PbSbAsO6 (P312): adjusting the biaxial strain in the (0001) plane to obtain a set band gap

Using PBEsol in Quantum ESPRESSO 7.5, we searched for the biaxial strain in the (0001) plane at which the band gap of PbSbAsO6 (P312) came to 1.714 eV, within 0.040 eV. Calculations could be done only for the settings -2.4, -1.2, 0, +1.2 and +2.4 %, and no values between or beyond these were available.

I started at 0 %, which gave 1.923 eV. The value was above the target. Since one run could not show the direction, a second run was made at +1.2 %, which gave 1.716 eV. This was within the tolerance of the target, so the search ended.